A density of 13.954 g/cm³, within 0.200 g/cm³, is the target for a search among 10 crystals with the cubic Laves structure. Each candidate is calculated in turn with LDA in SIESTA 5.4.2.

Known values of mean atomic mass for all candidates are given in the following table.

```
candidate,mean atomic mass (u)
TiZn2,59.5
NaAu2,139.0
InCu2,80.6
HfMo2,123.5
Cu2Ag,78.3
ScAu2,146.3
HfZn2,103.1
CaAl2,31.3
SrPt2,159.3
ZrZn2,74.0
```

Among crystals with the cubic Laves structure, a higher mean atomic mass has mostly gone with a higher density in earlier results. The choice of candidate is guided by this. For TiZn2, the first candidate, a density of 7.101 g/cm³ is obtained. With the result too low, ScAu2 is calculated next, as its mean atomic mass of 146.3 u is higher. The value obtained is 13.139 g/cm³. A straight line through the last two results puts the target at a mean atomic mass of about 158.0 u. Of the remaining candidates, SrPt2 comes nearest (159.3 u) and gives 13.938 g/cm³. This is the crystal that was looked for. The search is concluded after three runs.